Calculations with PET-MAD-S 1.6 in UPET 0.3.1 serve to determine the share of Cd replaced by Hg at which ZnCd2Te3 (Cc) reaches a longitudinal speed of sound of 3.146 km/s, within 0.010 km/s. Calculations can be carried out only at the following settings: 25, 50, 75 and 100 %.

The first run, at 25 %, gives 3.227 km/s. With the first run at the end of the available range and its result too high, all remaining candidates lie on one side. 75 % is tried next and gives 3.065 km/s. From a linear estimate through the last two runs, the target lies near 50 %. The run at 50 %, the closest available, gives 3.142 km/s. This is within the tolerance of the target, and the search ends.

All runs described above are listed below in the order in which they were made.

| share replaced (%) | longitudinal speed of sound (km/s) |
|---|---|
| 25 | 3.227 |
| 75 | 3.065 |
| 50 | 3.142 |